Finding a crystal with a chosen gap between filled and empty levels among carbon-doped crystals

The question is which of 10 carbon-doped crystals has a gap between filled and empty levels of 0.33 eV, within 0.02 eV. The gap between filled and empty levels is calculated with PBE in the unnamed code, one candidate at a time.

Previous calculations have already provided the distance to the site's neighbours of all candidates, as shown here:

<table>
<tr><th>candidate</th><th>crystal structure</th><th>defect</th><th>mean distance to neighbours (Å)</th></tr>
<tr><td>Ga5InN6</td><td>P3m1</td><td>C-doped, cell of 36 atoms</td><td>1.9859</td></tr>
<tr><td>Si3N4</td><td>P6_3/m</td><td>C-doped, cell of 42 atoms</td><td>1.8186</td></tr>
<tr><td>Sc5InN6</td><td>P2/m</td><td>C-doped, cell of 24 atoms</td><td>2.2858</td></tr>
<tr><td>Y2ScAlN4</td><td>R-3m</td><td>C-doped, cell of 32 atoms</td><td>2.3359</td></tr>
<tr><td>Sr6GaN5</td><td>P6_3/mcm</td><td>C-doped, cell of 24 atoms</td><td>1.9680</td></tr>
<tr><td>AlGa7P6N2</td><td>R3m</td><td>C-doped, cell of 48 atoms</td><td>2.1179</td></tr>
<tr><td>YSc4InN6</td><td>C2</td><td>C-doped, cell of 36 atoms</td><td>2.3280</td></tr>
<tr><td>Mg2SiSnN4</td><td>I-4</td><td>C-doped, cell of 40 atoms</td><td>1.8558</td></tr>
<tr><td>Sn3N4</td><td>P6_3/m</td><td>C-doped, cell of 28 atoms</td><td>2.1253</td></tr>
<tr><td>Si5Ge4Sn</td><td>Imm2</td><td>C-doped, cell of 50 atoms</td><td>2.0946</td></tr>
</table>

For carbon-doped crystals, previous results suggest that the distance to the site's neighbours and the gap between filled and empty levels tend to move in opposite directions. So a candidate with a larger distance to the site's neighbours is likely to have a smaller gap between filled and empty levels.

First up is C-doped Si5Ge4Sn, with a gap between filled and empty levels of 0.10 eV.

The result is below the target, so I moved to a crystal with a smaller distance to the site's neighbours, namely C-doped Sr6GaN5 (1.9680 Å). That gives 0.32 eV.

So this crystal is the one, found after two runs.